Which of 15 crystals that contain oxygen has an electronic permittivity of 9.99, within 0.20? You calculate the electronic permittivity for one candidate at a time with PBEsol in VASP 6.6.1. The following table shows, for each candidate, the band gap that earlier calculations report.

\begin{tabular}{lr}
\hline
candidate & band gap (eV) \\
\hline
KNaSb2O6 (R3) & 2.7 \\
KNaTeO3 (P3) & 3.4 \\
SrLaGaO4 (I4mm) & 3.3 \\
LiCNO (R3m) & 4.7 \\
KBe2BO3F2 (R-3c) & 6.2 \\
LuYTa2O8 (P2) & 4.0 \\
ScAl2GaO6 (P-3m1) & 3.4 \\
BaMgC2O6 (R-3m) & 4.0 \\
YTaO4 (P2\_1) & 3.1 \\
TiO2 (fluorite) & 1.1 \\
Li6AsPO8 (Pm) & 4.6 \\
ZrTiPb2O6 (Pmm2) & 2.3 \\
MgIn4CdO8 (F-43m) & 1.4 \\
SrCaTaGaO6 (I-4) & 4.2 \\
KO (P6\_3/mmc) & 2.2 \\
\hline
\end{tabular}

The choice follows a trend from earlier results for crystals that contain oxygen. Where the band gap is larger, the electronic permittivity is mostly lower. The first candidate is ScAl2GaO6, and its electronic permittivity comes out as 3.97. Too low, so you choose TiO2, whose band gap is smaller at 1.1 eV. The calculation gives 10.03. That matches the target of 9.99, and the search ends after two runs.